# Which pressure gives the wanted volume per atom for Ge (P6_3/mmc)

The question was which pressure brings the volume per atom of Ge (P6_3/mmc) to 23.4 Å³, give or take 0.1 Å³. I answered it with PBE runs in VASP. Keep in mind that the settings are limited to 0, 1.5, 3 and 6 GPa.

At 0 GPa, the result was 23.9 Å³. The value so far is too high. We know that pressure lowers the volume per atom. So I tried 3 GPa next. It gives 22.8 Å³. A straight line through the last two runs reaches the target at about 1.4 GPa. The nearest available setting is 1.5 GPa. It gave 23.3 Å³. This lies within the tolerance of the target. The search took three runs.